**A worked search: electron affinity across films with (001) faces**

Our question: which of 12 films with (001) faces has an electron affinity of 1.70 eV, within 0.10 eV? We calculate the electron affinity for one candidate at a time, with LDA in SIESTA.

Before we start, here is the band gap of each candidate, taken from earlier calculations.

```
candidate,crystal structure,film,band gap (eV)
ZrTiO4(001),I4_1/a,10.4 Å,3.073
CaSO4(001),Cmcm,3.5 Å,5.180
Mg2Zn3F10(001),–,"8 Å, Mg at the surface",4.444
Li2TiF6(001),P4_2/mnm,8.9 Å,4.685
Ge(001),diamond,"4.3 Å, H-capped",2.201
Si(001),diamond,"4.1 Å, H-capped",1.981
MgF2(001),rutile,13.8 Å,6.154
Ba2Ca3Cl10(001),–,"10 Å, Ba at the surface",4.627
AgCl(001),–,"8 Å, Ag at the surface",1.126
Li3Ag2F5(001),–,"10 Å, Ag at the surface",0.164
Sc2AlN3(001),Cmcm,6.5 Å,0.603
Hf3Si2O10(001),–,"8 Å, Si at the surface",3.212
```

For films with (001) faces, past results show a trend. When the band gap is larger, the electron affinity is mostly smaller. We let this guide the search. Candidate one is ZrTiO4(001), with a result of 4.37 eV. Since the value exceeds the target, the next candidate should have a larger band gap. This is CaSO4(001), at 5.180 eV, which yields 1.71 eV. This crystal meets the target, 1.70 eV, and we stop after two runs.